## Number of layers required for a chosen band gap in MoS2 (P6_3/mmc)

We looked for the number of layers that brings the band gap of MoS2 (P6_3/mmc) to 0.97 eV (tolerance 0.05 eV), calculating with LDA in PySCF. Relaxation of the structures had been done with PBE+D3(BJ) ahead of these runs. Calculations can only be run at the following settings: 1, 2, 3 and 5 layers.

Starting at 5 layers, we obtain 0.81 eV. The opening run used the end setting and fell short. Only one side of the range is left to try, so the next run uses 2 layers, giving 1.16 eV. Between 2 layers and 5 layers the target must be crossed, so 3 layers comes next. It gives 0.95 eV. That is within the tolerance of the target, so the search stops here.

The runs described above are listed below in the order in which they were carried out.

| layers | band gap (eV) |
|---|---|
| 5 | 0.81 |
| 2 | 1.16 |
| 3 | 0.95 |